**Target effective hole mass within crystals of four elements: candidate search**

From 12 crystals of four elements, a crystal with an effective hole mass of 1.101 mₑ, within 0.100 mₑ, is to be found. Candidates are calculated singly with PBEsol in GPAW 26.7.0 with local orbitals. The calculations were based on structures previously relaxed with PBE.

The band gap of each candidate is known from earlier calculations and is listed below.

```
candidate   structure  band gap (eV)
BeCdSi2P4         I-4            1.3
Sc2BeP2Se       P-6m2            0.4
WMoPb4O10          Cm            2.9
Sc2BeP2S        P-6m2            0.3
TiGe2SnO6         R3m            1.3
KAs4IO6        P6/mmm            2.2
SiGeSn2O8          C2            2.6
InTlBi2F8          Cm            3.2
Sc2BeP2Te       P-6m2            0.4
AlGa6As5P2         Cm            0.7
SiGeSn2O8        Cmmm            0.8
SiGe2SnO8          C2            2.8
```

The choice is guided by a trend seen in earlier results for crystals of four elements: the band gap and the effective hole mass mostly rise together.

1. The first candidate is SiGeSn2O8 (C2), with an effective hole mass of 4.224 mₑ.
2. Since the value is too high, Sc2BeP2S is calculated next for its smaller band gap of 0.3 eV. The result is 0.377 mₑ.
3. A straight line through the last two results puts the target at a band gap of about 0.7 eV. AlGa6As5P2 comes nearest among those left (0.7 eV) and gives 0.108 mₑ.
4. The value for AlGa6As5P2 departs from the target despite the rule of thumb, indicating that the band gap is not decisive by itself. The search proceeds. Since the value is too low, BeCdSi2P4 is calculated next for its larger band gap of 1.3 eV. The result is 0.298 mₑ.
5. Too low. A larger band gap is chosen next, that of KAs4IO6 (2.2 eV), which yields 1.049 mₑ.

This crystal is therefore the one that was sought, and the search ends.